On locating a prescribed formation energy among crystals of three elements

It is asked which of 10 crystals of three elements has a formation energy of -0.559 eV/atom, within 0.030 eV/atom. The formation energy is calculated with PBE in GPAW for one candidate at a time. The candidates are listed below together with their mean atomic mass, which is already known.

| candidate | mean atomic mass (u) |
|---|---|
| Pb2SeS (Imma) | 131.4 |
| Mo10Si3Ge3 (Fmm2) | 78.9 |
| ZrHf3O8 (P-42m) | 62.9 |
| NbMoSi (P-62m) | 72.3 |
| TaNbV (Imma) | 108.3 |
| YNi2Si2 (I4/mmm) | 52.5 |
| Rb4SeS4 (P-43m) | 61.0 |
| Zr2Al3Sn3 (P-4m2) | 77.4 |
| Y2ZnCu (Heusler) | 76.7 |
| AlMo4Se8 (R3m) | 80.2 |

The choice is guided by a trend seen in earlier results for crystals of three elements: among them, a higher mean atomic mass mostly goes with a higher formation energy.

A value of -0.193 eV/atom results for Zr2Al3Sn3, the first candidate. To lower the result, a crystal with a lower mean atomic mass is required, and NbMoSi, with 72.3 u, is selected. It gives -0.557 eV/atom. The target of -0.559 eV/atom is met within the tolerance, and the search among the crystals ends here.